### Which thickness of a film with (100) faces gives InSb (I-4m2) the wanted work function

Here is how I found the thickness of a film with (100) faces at which InSb (I-4m2) has a work function of 4.319 eV, to within 0.010 eV. All runs were done with PBE in the unnamed plane-wave code. The settings open to us are 9, 11.9, 14.9 and 17.9 Å, and no other values can be run.

At 9 Å, the first calculation came out at 4.438 eV. With the first run at the very end of the range and its value too high, there was just one direction left to go. 11.9 Å came next and gave 4.351 eV. Since the last step helped but did not go far enough, I pushed on to 14.9 Å, where the result was 4.318 eV. This run, at 14.9 Å, gave 4.318 eV, which is close enough to 4.319 eV, and so three runs were enough.